The task is to find the biaxial strain in the (110) plane at which Al2GaAs3 (I-4m2) has a mean nearest-neighbour distance of 2.452 Å. A result within 0.001 Å counts. We use GFN1-xTB in tblite. Runs are possible at 0, +1, +2 and +3 %, and at no other setting.

Our starting point is 0 %. There the value is 2.431 Å. Physics tells us that stretching a crystal usually moves its atoms apart. The value is too low, so we step to +2 %. The result is 2.445 Å. A linear estimate from the last two runs puts the target near +3.0 %. We take the closest setting we have, +3 %. The result is 2.452 Å. That is within the tolerance, so the search ends.

All runs are collected in the following table. They appear in the order in which they were done.

| strain (%) | mean nearest-neighbour distance (Å) |
|---|---|
| 0 | 2.431 |
| 2 | 2.445 |
| 3 | 2.452 |